**Dependence of the volume per atom of NbInP2I2 (P2/m) on the pressure**

This section determines the pressure that brings the volume per atom of NbInP2I2 (P2/m) to 23.452 Å³, to within 0.100 Å³, using PBE+D3(BJ) as implemented in VASP. Calculations are available only at the settings 0, 1.5, 3 and 4.5 GPa.

The first run, at 0 GPa, gives 25.864 Å³. The value so far is too high. Since pressure lowers the volume per atom, the next run used 1.5 GPa, which gave 24.854 Å³.

A straight line fitted to the previous two runs crosses the target at about 3.6 GPa. The next calculation uses the closest available setting, 3 GPa, and yields 24.070 Å³. A straight line through the last two runs reaches the target at about 4.2 GPa. The nearest available setting is 4.5 GPa, which gives 23.425 Å³. That result is within the tolerance, and the search is complete after four runs.